Finding the share of Zn replaced by Cd at which ZnO (rock salt) reaches a target lattice parameter a

At which share of Zn replaced by Cd does the lattice parameter a of ZnO (rock salt) reach 4.54 Å, within 0.02 Å? This section answers the question with r2SCAN calculations in VASP 6.6.1. Calculations are available only at 0, 25, 50, 75 and 100 %.

A first calculation at 100 % yields 4.72 Å. A value that is too high at the extreme setting of the range leaves only one direction open. The search continued with 75 % and obtained 4.64 Å.

A linear estimate from the last two runs places the target near 44 %. The closest setting that can be used is 50 %, and it yields 4.54 Å. This lies within the tolerance, and the search ends after three runs.